At which share of As replaced by Sb does the density of In2AsP (P3m1) reach 4.975 g/cm³, within 0.005 g/cm³? Calculations with PBE in the unnamed plane-wave code answer this. Calculations can be done at 0, 33.3, 66.7 and 100 % and at no other setting.

Starting at 33.3 %, the result is 5.022 g/cm³. Too high as it stands, the result leaves the direction open, so a second run is made at 100 %, giving 5.075 g/cm³. The last step went the wrong way, so the next run is at 0 %, on the other side. It gives 4.975 g/cm³. This agrees with 4.975 g/cm³ to within the tolerance, and the search is complete.